# A screen of crystals of four elements for a chosen mean nearest-neighbour distance

Using PBEsol in GPAW 26.7.0, we calculate the mean nearest-neighbour distance of 9 crystals of four elements one by one until a value of 2.695 Å, within 0.020 Å, is found.

The following table gives the mean atomic mass, which is known for all candidates.

| candidate | mean atomic mass (u) |
|---|---|
| ZrHfNbSe6 (P3m1) | 93 |
| La2HfCuS6 (Fm-3m) | 71 |
| Cs2HgGeBr6 (P4/mmm) | 102 |
| Hf2Te2H3F (Fmmm) | 79 |
| TiVIn3Cu3 (P4mm) | 79 |
| K2SnPbF6 (P4/mmm) | 52 |
| ScAl2InO6 (R3) | 31 |
| InCuAgPd (P3m1) | 98 |
| CsRbMg2F6 (P4/mmm) | 38 |

Earlier results for crystals of four elements show a tendency for the mean nearest-neighbour distance to be larger when the mean atomic mass is higher. This is used to guide the selection. The search begins with ScAl2InO6. Its mean nearest-neighbour distance is 1.928 Å. Since the result is too low, the next candidate should have a higher mean atomic mass. We choose InCuAgPd, with 98 u, and obtain 2.683 Å. This crystal is therefore the one that was sought, and the search ends after two runs.